The question was at which pressure the volume per atom of ScAl2BiO6 (I-42m) reaches 9.48 Å³, to within 0.03 Å³. I've tried to answer it with PET-OMAD-S+D3(BJ) calculations in UPET 0.3.1. We can run at 0, 4, 8 and 16 GPa, but not at anything in between or beyond those.

The first run, at 0 GPa, gave 9.82 Å³.

Because pressure lowers the volume per atom, a value that is too high tells you which side of the range to search. I therefore went to 8 GPa and got 9.48 Å³. That falls within the tolerance, so no further runs were needed.